## A target linear thermal expansion coefficient at 300 K among crystals of space group I-42d

Calculations with PET-OMAD-S in UPET 0.3.1 search 14 crystals of space group I-42d for a linear thermal expansion coefficient at 300 K of 6.1 ×10⁻⁶/K, within 0.4 ×10⁻⁶/K. One candidate is calculated at a time.

For each candidate, the Debye temperature was calculated earlier. These values appear below.

| candidate | elastic Debye temperature (K) |
|---|---|
| GaCuTe2 | 215 |
| CO2 | 1050 |
| GaAlP2 | 446 |
| LiAlTe2 | 178 |
| GaAlN2 | 708 |
| ZnSnAs2 | 260 |
| CuInS2 | 262 |
| ZnGeAs2 | 309 |
| GaAlAs2 | 334 |
| LiGaTe2 | 169 |
| GaAlSb2 | 258 |
| AlCuTe2 | 223 |
| MgGeN2 | 608 |
| LiGaS2 | 332 |

For crystals of space group I-42d, earlier results link a higher Debye temperature with a smaller linear thermal expansion coefficient at 300 K in most cases. The choice of the next candidate followed this rule.

The search starts with CuInS2. The result is 5.5 ×10⁻⁶/K. The value is too low. The search moves to a lower Debye temperature. AlCuTe2, with 223 K, gives 6.8 ×10⁻⁶/K. This lies above the target. A higher Debye temperature is needed. ZnSnAs2 has 260 K and gives 6.2 ×10⁻⁶/K. This crystal is therefore the one sought.